# Screening crystals that contain iodine for a target band gap

The task was to identify which of 9 crystals that contain iodine has a band gap of 2.182 eV within 0.070 eV. The band gap was computed successively for individual candidates with PBE+D3(BJ) in GPAW. The formation energy of each candidate, known from earlier calculations, is listed in the following table.

```
candidate	formation energy (eV/atom)
ZnHgAsI (P3m1)	-0.238
ZnHgPI (P3m1)	-0.249
PbI2 (P3m1)	-0.945
VSbAs2I2 (P-6m2)	-0.099
BiSbI6 (P312)	-0.739
SbAsSeSI2 (Pm)	-0.424
LiAuI4 (P2_1/c)	-0.738
SbAsSeSI2 (P2_1)	-0.434
ZnHgSbI (P3m1)	-0.183
```

Earlier results establish a tendency within crystals that contain iodine: those with a higher formation energy mostly have a smaller band gap. The candidates were chosen with this in mind. For SbAsSeSI2 (Pm), the first candidate, the calculation yields 1.212 eV. The value lies below the target. The next candidate, BiSbI6, has a lower formation energy of -0.739 eV/atom and gives 1.857 eV. Linear estimation from the two most recent results points to a formation energy of about -0.898 eV/atom. Among the remaining crystals, PbI2, with -0.945 eV/atom, is closest and gave 2.168 eV. As this value matches the target within the tolerance, the search ends with this crystal, after three runs in total.